# Finding the pressure that gives Ag5Br4F (I4/mmm) a desired mean nearest-neighbour distance

At which pressure does the mean nearest-neighbour distance of Ag5Br4F (I4/mmm) come to 2.5036 Å, within 0.0050 Å? We settle this by calculations with PBEsol in VASP 6.6.1. Calculations are available only at the following settings: 0, 1.5, 3 and 6 GPa.

At 0 GPa, the first run gives 2.5582 Å. With the result too high, we can rely on a simple physical fact: pressure usually brings the atoms closer together. The setting that this suggests next is 3 GPa, and it gives 2.5039 Å. The result lies within the tolerance of the target value, so no further runs are needed.